Which of the crystals that contain iron has the wanted density

Goal: a density of 5.689 g/cm³, to within 0.300 g/cm³. The candidates are 11 crystals that contain iron. CHGNet 0.3.0 calculations in the chgnet package are run for one at a time. Each candidate comes with a known mean atomic mass:

\begin{tabular}{lr}
\hline
candidate & mean atomic mass (u) \\
\hline
Fe2SiSn (P-6m2) & 64.62 \\
Ta7Fe6 (R-3m) & 123.21 \\
FeRh (CsCl type) & 79.38 \\
NbFeSe2O2 (Cmmm) & 56.45 \\
LaScFeBiO6 (R3) & 54.47 \\
Fe3Pt (Cu3Au type) & 90.65 \\
FeNi3 (R-3m) & 57.98 \\
Li4FeCo3O8 (R-3m) & 24.27 \\
Sr3FeWO7 (I4mm) & 51.21 \\
FeSbO3 (R3c) & 45.12 \\
Al2Fe3Si3 (P-1) & 38.22 \\
\hline
\end{tabular}

We can use a trend here. Earlier results for crystals that contain iron show that the density is mostly higher where the mean atomic mass is higher. This points to the next candidate.

For Fe3Pt, the first candidate, the calculation gives 11.579 g/cm³. The value is above the target. Next is Al2Fe3Si3, with a lower mean atomic mass of 38.22 u. It gives 5.146 g/cm³. Linear estimate: mean atomic mass near 42.65 u. Of the remaining crystals, FeSbO3 is closest (45.12 u). The calculation gives 5.809 g/cm³. It meets the tolerance. This crystal is the answer, found after three runs.